Pressure as a control on the density of PbSe (rock salt)

The aim here is to find the pressure at which PbSe (rock salt) attains a density of 8.368 g/cm³, to within 0.030 g/cm³. The density is computed with r2SCAN in VASP. Calculations are available only at the following settings: 0, 1, 2 and 4 GPa.

Starting at 0 GPa, the result is 8.059 g/cm³. The current value is too low, and the physics offers a clear guide here: pressure raises the density. Following this, the search turns to 1 GPa, where the value is 8.209 g/cm³. The last two runs, joined by a straight line, point to roughly 2.1 GPa. At 2 GPa, the closest setting available, the value is 8.351 g/cm³. The value falls within the tolerance, and the search stops here, having used three runs.